Among 11 crystals that contain chlorine, one with a refractive index of 1.57, within 0.02, was sought. Candidates were calculated one after another with PBEsol, using the unnamed plane-wave code.

Below, each candidate is listed with its band gap, taken from earlier calculations.

```
candidate  structure  band gap (eV)
Rb2SnCl6       Fm-3m           2.44
Ca4ClF7           Pm           5.88
Cs4Br3Cl       Im-3m           4.57
CsGeCl3          R3m           1.30
La2Br5Cl          Pm           3.18
Li4Cl3F        Pm-3m           5.74
CsSnCl3         Pnma           3.02
K4Br3Cl        Im-3m           4.15
K2BrCl        P4/mmm           4.65
Cs2ZrCl6       Fm-3m           3.63
LaClO         P4/nmm           3.92
```

For crystals that contain chlorine, earlier results indicated that the refractive index was mostly lower where the band gap was larger. This rule guided the search.

1. The calculation for LaClO, the starting candidate, gave 2.12.
2. Too high. The search moved to a larger band gap and chose Ca4ClF7, at 5.88 eV, which gave 1.56.

The search ended here, since this was the crystal that had been sought.